# Finding the biaxial strain in the (100) plane that gives Ti4Si3Ge (P2/m) the wanted mean nearest-neighbour distance

We look for the biaxial strain in the (100) plane at which Ti4Si3Ge (P2/m) has a mean nearest-neighbour distance of 2.587 Å, within 0.004 Å, and run r2SCAN calculations in VASP to find it. We can run the calculations only at -1, 0, +1 and +2 %.

At 0 %, the first calculation yields 2.614 Å.
The current value is too high. Physics tells us that stretching a crystal usually moves its atoms apart. On that basis we pick −1 % next and get 2.588 Å.
This lies within the tolerance, so the search stops here after two runs.